### Finding the biaxial strain in its plane that gives WMoS4 (single layer) a chosen minimum direct gap

The question here is at which biaxial strain in its plane the minimum direct gap of WMoS4 (single layer) reaches 2.36 eV, to within 0.02 eV. We answer it with GLLB-SC calculations in GPAW 26.7.0. Keep in mind that a different method, r2SCAN, was used to relax the crystal structures before these calculations were done. The calculations can only be run at the following settings: -1, -0.5, 0, +0.5 and +1 %.

We begin at 0 % and obtain 2.29 eV. That is lower than we want. One run alone does not show which way the setting should change, so a second run follows at −0.5 %, giving 2.37 eV.

This meets the target within the tolerance, and the search stops here. All together, two runs were made. If we interpolate between the runs, the setting for exactly 2.36 eV comes out at about −0.437 %.